Which of 10 crystals that contain molybdenum has a Fermi velocity of 4.53 ×10⁵ m/s, within 0.20 ×10⁵ m/s? We calculate the Fermi velocity with AM05 in SIESTA 5.4.2, one candidate at a time. The crystal structures had been relaxed beforehand with PBEsol. The following table gives the known mean atomic mass for every candidate.

```
candidate          mean atomic mass (u)
TaW2Mo (P2/m)                       161
NaMoSO (R3m)                         42
CoMo (P4/mmm)                        77
TaMoC2 (R-3m)                        75
TiRu2Mo (P4/mmm)                     86
VMoN2 (P4/mmm)                       44
AlNiCuMo (Pmmm)                      61
W2Mo (CdI2 type)                    155
Co2MoSi (Heusler)                    60
NbMo (Cmmm)                          94
```

Earlier results show that, for crystals that contain molybdenum, the Fermi velocity is mostly higher where the mean atomic mass is higher. This is the rule we use to pick candidates. First up is NbMo. Its Fermi velocity is 7.96 ×10⁵ m/s. That is too high, so next we take a crystal with a lower mean atomic mass: VMoN2, whose mean atomic mass is 44 u. It gives 3.99 ×10⁵ m/s. Too low. The next candidate should have a higher mean atomic mass, so we pick Co2MoSi, with 60 u, and get 1.77 ×10⁵ m/s. Here the rule of thumb did not hold, since Co2MoSi moved the result away from the target. The mean atomic mass is only part of the picture, and the search continues. We are too low, which points to a crystal with a higher mean atomic mass. With 86 u, TiRu2Mo fits, and it gives 4.40 ×10⁵ m/s. That makes this crystal the one we wanted, and the search is done.